**Finding the strain along [010] under uniaxial stress that gives Co2RuO4 (Imma) the wanted transverse strain**

Using CHGNet 0.3.0 in the chgnet package, we look for the strain along [010] under uniaxial stress at which the transverse strain of Co2RuO4 (Imma) equals 0.427 % to within 0.070 %. Keep in mind that calculations are available only at -2, -1, +1 and +2 %, so the answer has to be one of these settings.

The calculation at -2 % comes out at 0.731 %. So far the result is too high. Recall that a crystal that is stretched in one direction usually shrinks across it. Following that, we try -1 % next and obtain 0.395 %. This meets the target of 0.427 % within the tolerance, so no further runs are needed. For the record, interpolation between the runs places exactly 0.427 % near -1.10 %.